Finding the pressure that gives Mg2Sn (Fm-3m) a target density

Here we search for the pressure that brings the density of Mg2Sn (Fm-3m) to 3.99 g/cm³ within 0.07 g/cm³, using PBEsol in the unnamed plane-wave code. We can only run the calculation at the following settings: -1, 0, 0.9, 2.1, 4.5, 9, 15, 22.5 and 30 GPa.

We start at 0 GPa and obtain 3.62 g/cm³.
The current value is too low, and since pressure raises the density, we choose 0.9 GPa for the next run. It yields 3.69 g/cm³.
The linear estimate from the two latest results is about 4.76 GPa. The closest setting to that is 4.5 GPa, which gives 3.95 g/cm³.
This matches the target of 3.99 g/cm³ within the tolerance, so the search stops after three runs.